Using MACE at the MACE-MPA-0 level, we searched for the strain along [111] under uniaxial stress giving Ge (diamond) a transverse strain of 0.242 %, within 0.050 %. Only -2.4, -1.2, +1.2 and +2.4 % can be used as settings for the runs.

Starting at -2.4 %, we obtain 0.521 %. The value so far is too high. Since a crystal that is stretched in one direction usually shrinks across it, the next run uses +1.2 %, which gives -0.236 %. From the last two runs, a linear estimate gives roughly -1.1 %. The run at -1.2 %, the closest available, yields 0.253 %. This is close enough to 0.242 %, and the search ends after three runs.